The question is which of 9 crystals that contain aluminium has an elastic constant C33 of 185.8 GPa, to within 6.0 GPa. The elastic constant C33 is calculated for one candidate at a time with PET-OMat-S in UPET 0.3.1.

For each candidate, the formation energy from previous calculations is listed below.

| candidate | formation energy (eV/atom) |
|---|---|
| AlAgAu4 (P-6m2) | -0.15 |
| TiAl5Cu (P4/mmm) | -0.23 |
| V3Al2WC2 (P3m1) | -0.44 |
| Al3Bi2As (P3m1) | -0.03 |
| TiAlWMo (P4mm) | -0.19 |
| MnAlMo (I4mm) | -0.22 |
| AlCu2Mo (P4/mmm) | 0.00 |
| AlGa2BSb4 (R3m) | 0.11 |
| NbAlSiC (P-3m1) | 0.00 |

Among crystals that contain aluminium, a higher formation energy has mostly gone with a lower elastic constant C33 in earlier results. The search uses this as a guide. We begin with TiAlWMo. Its elastic constant C33 is calculated as 212.5 GPa. As the result is above the target, the next candidate should have a higher formation energy. AlAgAu4, at -0.15 eV/atom, comes out at 189.1 GPa. That is the one. Two runs in all.